## Determination of the biaxial strain in the (111) plane that yields a prescribed density in HgPt3 (Cu3Au type)

The biaxial strain in the (111) plane at which the density of HgPt3 (Cu3Au type) reaches 20.28 g/cm³, within 0.01 g/cm³, is sought here by calculations with SCAN in VASP. The settings considered here are restricted to -0.8, 0, +0.8 and +1.6 %.

The search is begun at 0 %, where 20.43 g/cm³ is found.

It is known that stretching a crystal usually lowers its density. With the current value too high, the calculation was therefore repeated at +1.6 %, which yielded 20.28 g/cm³.

This lies within the tolerance, and the search was concluded after two runs.